I looked for the biaxial strain in the (001) plane at which the volume per atom of Hf2SiGeO8 (I-4) comes to 10.36 Å³, within 0.01 Å³, using SevenNet-0 in SevenNet. Settings other than 0, +0.5, +1 and +1.5 % cannot be run.

The first setting is 0 %. The result is 10.19 Å³. The value so far is too low. Since stretching a crystal usually gives it more volume, the next run was +0.5 %, which gave 10.25 Å³. Drawing a straight line through the last two results puts the target near +1.42 %. I ran the nearest setting, +1.5 %, and got 10.36 Å³. That is close enough to 10.36 Å³, so no further runs are needed.

For reference, the full list of runs, oldest first:

```
strain (%)  volume per atom (Å³)
0                          10.19
0.5                        10.25
1.5                        10.36
```